MgZnO2 (R-3m): volume per atom against strain along [1-100] under uniaxial stress

Aim: find the strain along [1-100] under uniaxial stress at which MgZnO2 (R-3m) has a volume per atom of 9.539 Å³ (tolerance 0.007 Å³). Method: PET-OMAD-S, run in UPET 0.3.1. The available settings are -1.6, -0.8, 0, +0.8 and +1.6 %. No runs are possible between or beyond them.

Starting at −0.8 % gives 9.504 Å³.

The result is too low, and stretching a crystal usually gives it more volume. Moved to 0 % accordingly, which gives 9.538 Å³. This is close enough to 9.539 Å³, so the search ends here, after two runs.